The question now is which of 10 crystals that contain nitrogen has a shear modulus of 38.57 GPa, to within 5.00 GPa. I calculate the shear modulus with PET-OMat-S in UPET 0.3.1, one candidate at a time. For each candidate the formation energy is already available from earlier calculations. I list them here.

```
candidate,formation energy (eV/atom)
Ga4In2AsN5 (Cm),-0.149
Ca6SiGeN2 (Fm-3m),-0.705
GaIn2AsN2 (P3m1),0.046
HfGeSn2N4 (Cm),-0.362
Al2GaN3 (I4/mmm),-0.843
AlFe6SbN2 (Fm-3m),-0.119
Al3PN2 (I-4m2),-0.941
Ti7C3N4 (I4mm),-1.417
HfMoCN (R3m),-0.802
Al4PN3 (Amm2),-0.955
```

I rely on a pattern seen earlier for crystals that contain nitrogen: those with a higher formation energy mostly show a lower shear modulus.

1. I start with Al4PN3, whose shear modulus comes out at 77.36 GPa.
2. Too high, then. I move to Ca6SiGeN2, whose formation energy is higher at -0.705 eV/atom, and get 38.47 GPa.

This is close enough to the target of 38.57 GPa, so I stop here with this crystal after two runs.